# Searching crystals that contain aluminium for a wanted shear modulus

Among 11 crystals that contain aluminium, we look for one that reaches a shear modulus of 154.9 GPa, within 5.0 GPa, calculating each candidate with PET-OMAD-S+D3(BJ) in UPET.

Earlier calculations provide the following values of the mean nearest-neighbour distance for the candidates.

```
candidate    structure  mean nearest-neighbour distance (Å)
Al2InSbAs2       I-4m2                                 2.52
GaAlSb2          P-4m2                                 2.62
Y2Sc3AlN6         C2/m                                 2.18
Sc2Al3GaN6        Amm2                                 2.01
Sc2AlGaN4           Cm                                 2.09
Al5In2As6P          Cm                                 2.43
AlIn4Sb3As2        R3m                                 2.66
AlGa2Sb3        C222_1                                 2.62
AlIn3Sb3As         R3m                                 2.60
AlIn2SbAs2        Imm2                                 2.57
Sc2Al3InN6        Amm2                                 2.03
```

To choose among the candidates, the search uses what earlier results show for crystals that contain aluminium, namely that a larger mean nearest-neighbour distance mostly comes with a lower shear modulus.

The first candidate, AlIn2SbAs2, gives 25.1 GPa. Too low, so we pick a crystal with a smaller mean nearest-neighbour distance, namely Sc2Al3InN6 at 2.03 Å. It yields 155.4 GPa. The crystal thus fulfils the condition, and the search ends after two runs.